We look for a formation energy of -2.100 eV/atom, within 0.090 eV/atom, among 14 crystals that contain tin. Each candidate is calculated in turn with HSE06 in VASP.

From previous calculations, the volumes per atom of the candidates are:

| candidate | volume per atom (Å³) |
|---|---|
| SrSnO3 (I4/mcm) | 13.23 |
| Sn2PbTe3 (P-3m1) | 32.88 |
| SnSiO4 (P312) | 19.57 |
| Si3SnO8 (P3m1) | 19.26 |
| Li2SnTe3 (Cc) | 32.61 |
| Zn3SnO (Pm-3m) | 15.93 |
| BaSrSnO4 (Cmc2_1) | 15.63 |
| Cd2SnPbP4 (I-4) | 26.18 |
| SiSn3O8 (P3m1) | 25.03 |
| MgSn2SeS2 (I4/mmm) | 23.89 |
| Ga2CdSnAs4 (I-42m) | 25.51 |
| AuSn (NiAs type) | 23.03 |
| Na2ZnSnSe3S (Cm) | 25.53 |
| Sn3PbTe4 (Pm-3m) | 32.71 |

The choice is guided by a trend seen earlier for crystals that contain tin. Those with a larger volume per atom mostly show a higher formation energy.

1. We start with AuSn. Its formation energy comes out as -0.137 eV/atom.
2. The result is too high. We move to a crystal with a smaller volume per atom, SrSnO3 (13.23 Å³), which gives -2.310 eV/atom.
3. The linear estimate from the last two results is a volume per atom of about 14.18 Å³. The closest remaining candidate is BaSrSnO4 (15.63 Å³). It gives -2.451 eV/atom.
4. For BaSrSnO4 the value went the wrong way. This shows that volume per atom is only a rough guide, and the search continues. Since the value lies below the target, we take Si3SnO8, whose volume per atom is larger at 19.26 Å³. Its result is -2.494 eV/atom.
5. The result for Si3SnO8 moved away from the target, against the rule of thumb. So volume per atom alone does not settle it, and the search goes on. Since the value lies below the target, we take SnSiO4, whose volume per atom is larger at 19.57 Å³. Its result is -2.153 eV/atom.

So this crystal meets the target -2.100 eV/atom, and no further candidates need to be checked.